Locating a desired effective hole mass among crystals of four elements

Among 15 crystals of four elements, we searched for one with an effective hole mass of 0.81 mₑ, within 0.04 mₑ, calculating the effective hole mass with PBEsol in VASP for one candidate at a time.

Values of the minimum direct gap from earlier calculations were available for all candidates and are given below.

\begin{tabular}{lrr}
\hline
candidate & structure & minimum direct gap (eV) \\
\hline
Cs2Al2Br3Cl3 & Fmm2 & 1.9 \\
ScAl4InN6 & P3m1 & 1.6 \\
TaVCu6Se8 & P-4m2 & 1.1 \\
Zr2HfPb3O9 & Pm & 2.8 \\
Mg5TeSe2S2 & R3m & 1.2 \\
Al2GaIn3N6 & P31m & 0.8 \\
SrSc2HfO6 & R32 & 2.8 \\
Zn3CdSeS3 & Amm2 & 1.0 \\
AlGaIn3P5 & Cm & 1.1 \\
MgInS2I & P2/m & 1.3 \\
YAlGa2N4 & R3m & 1.4 \\
MgZnCd2S4 & R3m & 1.5 \\
AlCuW2O8 & C2/c & 1.1 \\
Al3Ga2Sb2As3 & Cm & 0.9 \\
Sr3HfTi2O9 & Cmmm & 2.5 \\
\hline
\end{tabular}

The selection relied on a trend observed earlier for crystals of four elements: where the minimum direct gap was larger, the effective hole mass was mostly larger as well.

1. First, 0.15 mₑ was obtained for Al3Ga2Sb2As3.
2. To raise the result, we selected ScAl4InN6, whose minimum direct gap of 1.6 eV was larger, and obtained 0.80 mₑ.

The result met the target of 0.81 mₑ within the tolerance, and this crystal was taken as the one sought.